### A search for a target volume per atom of ScZnGaO4 (R3m) by adjusting the strain along [11-20] under uniaxial stress

Using PBE in VASP, we search for the strain along [11-20] under uniaxial stress that gives ScZnGaO4 (R3m) a volume per atom of 11.512 Å³, within 0.010 Å³. At settings other than -4.5, -3, -1.5 and 0 %, no runs could be done.

Starting at 0 % gives a value of 11.706 Å³. Up to this point the value was too high. It is known that stretching a crystal usually gives it more volume, so the search moved to −1.5 % and obtained 11.644 Å³. A linear estimate based on the last two runs points to about −4.7 %. We therefore run at −4.5 %, the closest available setting, and obtain 11.505 Å³. This is within the tolerance, so the search ended after three runs.

All of these runs are collected in the following table in the order they were carried out.

\begin{tabular}{lr}
\hline
strain (\%) & volume per atom (Å³) \\
\hline
0 & 11.706 \\
-1.5 & 11.644 \\
-4.5 & 11.505 \\
\hline
\end{tabular}